### Biaxial strain in the (001) plane as a means of setting the mean nearest-neighbour distance of LaIrSi3 (I4mm)

Using UPET at the PET-OMat-S level, we search for the biaxial strain in the (001) plane at which the mean nearest-neighbour distance of LaIrSi3 (I4mm) equals 2.5642 Å within 0.0020 Å. Calculations could be carried out only at -2, -1, 0, +1 and +2 %.

We begin at 0 %, which gives 2.5486 Å. The current value is too low. As stretching a crystal usually moves its atoms apart, the appropriate next setting is +1 %, for which the calculation returned 2.5575 Å. The straight line through the preceding two runs meets the target at roughly +1.8 %. At the nearest available setting, +2 %, the result is 2.5630 Å. This value lies within the tolerance, and the search therefore ends after three runs.